Searching crystals that contain indium for a target formation energy

We search 10 crystals that contain indium for a formation energy of -0.66 eV/atom, with a tolerance of 0.07 eV/atom, calculating one candidate at a time with MACE-MPA-0 in MACE. The following table gives the known mean atomic mass for each candidate.

```
candidate       structure  mean atomic mass (u)
Ga4InP5               R3m                    55
Li2AlInTe4            I-4                    83
Al2In4B2Sb3As5       Amm2                    80
InAuO2               R-3m                    86
HfIn2Cu2SnO8         Imm2                    56
InSn                 Imma                   117
AlGaInSb2As          C222                    88
K3In3Bi2            P-6m2                   110
AlGaIn2O4           P-3m1                    49
In4NiCu              I422                    97
```

For crystals that contain indium, previous calculations suggest that the mean atomic mass and the formation energy tend to rise together. We choose the next candidate on that basis.

The search begins with In4NiCu, for which the result is -0.06 eV/atom. This is too high, so the next candidate should have a lower mean atomic mass: Li2AlInTe4, with 83 u. It gives -0.70 eV/atom. The target of -0.66 eV/atom is met within the tolerance, so this is the crystal we wanted.